## Searching films with (100) faces for a chosen work function

Which of 14 films with (100) faces had a work function of 2.9 eV, within 0.1 eV? The work function was calculated for one candidate at a time with PBEsol in VASP 6.6.1. The mean nearest-neighbour distance of the candidates had been calculated before, and the values appear in the table below.

| candidate | crystal structure | film | mean nearest-neighbour distance (Å) |
|---|---|---|---|
| IrO2(100) | rutile | 4.5 Å | 1.9498 |
| NbWMo(100) | Fmm2 | 6.3 Å | 2.5834 |
| MnAlGe(100) | P4/nmm | 7.7 Å | 2.4744 |
| Mg3ZnCu2O6(100) | – | 13 Å, Cu at the surface | 2.1049 |
| TiNiGe(100) | Pnma | 12.4 Å | 2.3749 |
| ZrTiSi2(100) | Pmn2_1 | 7.4 Å | 2.4884 |
| Al2Ni(100) | C2/m | 19.3 Å | 2.4814 |
| Zr3Ta5Nb2N5(100) | – | 8 Å, Nb at the surface | 2.1139 |
| NiPtSiGe(100) | Pmn2_1 | 5.2 Å | 2.3192 |
| RuWO4(100) | Cmmm | 10.2 Å | 1.9207 |
| CaAg(100) | Cmcm | 8.1 Å | 2.9168 |
| RuS2(100) | Pnnm | 11.3 Å | 2.2192 |
| AgAuPdSn(100) | Pmn2_1 | 4.7 Å | 2.7941 |
| InCu3O2(100) | P2 | 9.1 Å | 1.9009 |

The choice of candidates drew on a pattern seen earlier in films with (100) faces: where the mean nearest-neighbour distance was larger, the work function was mostly smaller.

The first candidate was Mg3ZnCu2O6(100), with a work function of 5.4 eV. The value was too high, pointing to a larger mean nearest-neighbour distance. The next candidate, CaAg(100) with 2.9168 Å, gave 2.9 eV. That was close enough to 2.9 eV, so this crystal was the one the search had been looking for. It took two runs.